This entry determines the pressure at which Ca2TiSnO6 (P4/mmm) attains a minimum direct gap of 2.974 eV, within a tolerance of 0.006 eV. The calculations use r2SCAN and were run in VASP. Only the settings 0, 3, 6, 9 and 12 GPa are accessible to calculation.

Starting at 0 GPa, one obtains 2.940 eV. The first run used a setting at one end of the available range, and its result was too low. Only settings on one side therefore remain, and the next run uses 3 GPa, which gives 2.975 eV. The result is thus close enough to the target, and the search is complete after two runs. Exactly 2.974 eV would, on interpolation between the runs, correspond to a setting of about 2.91 GPa.